This section identifies a crystal among 10 crystals of four elements whose effective hole mass equals 1.65 mₑ within 0.06 mₑ. Each candidate is calculated in turn with WC in GPAW 26.7.0. All calculations use structures that we first relax with PBE.

The table below gives the minimum direct gap of every candidate from earlier calculations.

| candidate | structure | minimum direct gap (eV) |
|---|---|---|
| ZrSi2GeO8 | P2/m | 1.386 |
| K2TaNbO6 | P4mm | 2.353 |
| Ga2InAsP2 | I-4m2 | 0.452 |
| Al2Ga3InP6 | Pm | 1.453 |
| LaLuAl2O6 | I-42m | 3.819 |
| CsLiTa2O6 | Amm2 | 3.129 |
| CuAgHgI4 | P222 | 0.594 |
| AlGaSbP | I2_12_12_1 | 0.348 |
| CsKICl | R3m | 3.697 |
| Al2GaInS6 | R3 | 1.475 |

In earlier results for crystals of four elements, crystals with a larger minimum direct gap mostly show a larger effective hole mass. The search relies on this trend. We start with CsKICl and obtain an effective hole mass of 1.72 mₑ. This is too high, so we turn to a crystal with a smaller minimum direct gap: CsLiTa2O6, with a minimum direct gap of 3.129 eV, gives 1.69 mₑ. This crystal fulfils the criterion, which concludes the search.